The question here is which of 8 crystals that contain hydrogen has a formation energy of −0.752 eV/atom, within 0.020 eV/atom. We calculate the formation energy one candidate at a time, with rSCAN in GPAW. For reference, the candidates and their mean nearest-neighbour distances from earlier calculations are:

\begin{tabular}{lrr}
\hline
candidate & structure & mean nearest-neighbour distance (Å) \\
\hline
HfH2 & fluorite & 2.037 \\
NaH & rock salt & 2.397 \\
LiH & rock salt & 2.002 \\
Cd4H5F3 & P-43m & 2.227 \\
TiH2 & fluorite & 1.905 \\
LaH2 & fluorite & 2.452 \\
ZrH2 & fluorite & 2.073 \\
TiSnH6 & Fm-3m & 1.835 \\
\hline
\end{tabular}

Among crystals that contain hydrogen, a larger mean nearest-neighbour distance has mostly gone with a lower formation energy in earlier results, and the search uses this to choose candidates.

1. To begin, we calculate ZrH2 and obtain −0.660 eV/atom.
2. Above target. Going to a larger mean nearest-neighbour distance, we calculate Cd4H5F3 (2.227 Å) and get −0.632 eV/atom.
3. This did not go as the rule of thumb suggested: Cd4H5F3 took us further from the target, so there is more to it than the mean nearest-neighbour distance. We need to come down, so we try NaH, whose mean nearest-neighbour distance of 2.397 Å is larger. The calculation gives −0.278 eV/atom.
4. The result for NaH moved away from the target, against the rule of thumb, so mean nearest-neighbour distance is clearly not the only thing that matters. We need to come down, so we try LaH2, whose mean nearest-neighbour distance of 2.452 Å is larger. The calculation gives −0.748 eV/atom.

That meets the target: LaH2 gives −0.748 eV/atom. The search took four runs.